Search for the share of P replaced by Ge that gives RuP2 (Pnnm) the wanted lattice parameter a

Calculations with r2SCAN (VASP) were used to establish which share of P replaced by Ge brings the lattice parameter a of RuP2 (Pnnm) to 5.11 Å, with a tolerance of 0.01 Å. At 0, 6.25, 12.5 and 25 %, and at no other setting, runs could be performed.

A value of 5.15 Å is obtained in the first run, at 6.25 %. A second run at 12.5 % is needed, since the first value lies above the target and says nothing about the direction. It returns 5.20 Å.

Next, 0 % is chosen as the available setting nearest to 1.2 %, where a straight line through the last two results meets the target. It gives 5.11 Å. This lies within the tolerance, so the search ends here.

For reference, the runs discussed above are summarized below in chronological order.

```
share replaced (%)  a (Å)
6.25                 5.15
12.5                 5.20
0                    5.11
```